To determine the pressure that gives Y2CdS4 (spinel) a mean nearest-neighbour distance of 2.567 Å (within 0.001 Å), I performed calculations with PBEsol in the unnamed plane-wave code. The available data are limited to the settings 0, 0.5, 1 and 1.5 GPa.

A first calculation at 0 GPa yields 2.588 Å.

It is known that pressure usually brings the atoms closer together. With the current value too high, this points me towards 0.5 GPa, where the result is 2.581 Å.

A straight line through the last two runs reaches the target at about 1.50 GPa. The nearest available setting is 1.5 GPa, and there I obtain 2.567 Å.

At 1.5 GPa the result, 2.567 Å, meets the target. The search is therefore complete after three runs.

I summarise the runs of this section in the table below, keeping the order in which they were done.

```
pressure (GPa),mean nearest-neighbour distance (Å)
0,2.588
0.5,2.581
1.5,2.567
```